### Selection of a crystal with a given change in volume per atom from a set of cadmium-doped crystals

Which of 9 cadmium-doped crystals has a change in volume per atom of 2.988 %, to within 0.100 %, is determined by calculating one candidate after another with HSE06 in the unnamed plane-wave code. Values of distance to the site's neighbours from earlier calculations are given below for all candidates.

| candidate | crystal structure | defect | mean distance to neighbours (Å) |
|---|---|---|---|
| Ag3Pt | Cu3Au type | Cd-doped, cell of 32 atoms | 2.89 |
| Sc6In2O | Fm-3m | Cd-doped, cell of 36 atoms | 3.18 |
| Ti2InN | P6_3/mmc | Cd-doped, cell of 32 atoms | 3.02 |
| AlCu | C2/m | Cd-doped, cell of 30 atoms | 2.81 |
| InCuTe2 | I-42d | Cd-doped, cell of 32 atoms | 2.83 |
| Ti2O3 | R-3c | Cd-doped, cell of 40 atoms | 2.26 |
| MgSe | zinc blende | Cd-doped, cell of 54 atoms | 2.65 |
| La3Au3Bi4 | I-43d | Cd-doped, cell of 40 atoms | 3.12 |
| LiNbO3 | R3c | Cd-doped, cell of 40 atoms | 2.23 |

For cadmium-doped crystals, a larger distance to the site's neighbours has been found in earlier results to go mostly with a smaller change in volume per atom, and the selection was guided accordingly.

The first candidate is Cd-doped AlCu, for which a change in volume per atom of 1.420 % is obtained.

With the result below the target, Cd-doped Ti2O3 is selected next for its smaller distance to the site's neighbours of 2.26 Å. This yields 1.564 %.

As the value falls short of the target, a candidate with a smaller distance to the site's neighbours is chosen, namely Cd-doped LiNbO3 (2.23 Å), which yields 3.040 %.

As this value lies within the tolerance of the target, the search among the crystals was concluded with this candidate.